**Finding the pressure that gives Ge2Pb5C3 (P3m1) the required mean nearest-neighbour distance**

The question is at which pressure the mean nearest-neighbour distance of Ge2Pb5C3 (P3m1) reaches 2.4347 Å, within 0.0005 Å. We answer it with r2SCAN calculations in GPAW. Only the settings 0, 0.5, 1 and 1.5 GPa can be used here, so any value in between has to be judged from these runs.

We start at 0 GPa. This gives 2.4389 Å. The current value is too high, and pressure usually brings the atoms closer together. This points to 1 GPa as the next setting. The run gives 2.4318 Å.

The last two runs suggest, by a straight line, a setting of about 0.59 GPa. At 0.5 GPa, the closest available, the result is 2.4350 Å. This falls inside the tolerance, so no further runs are needed. In total the search took three runs.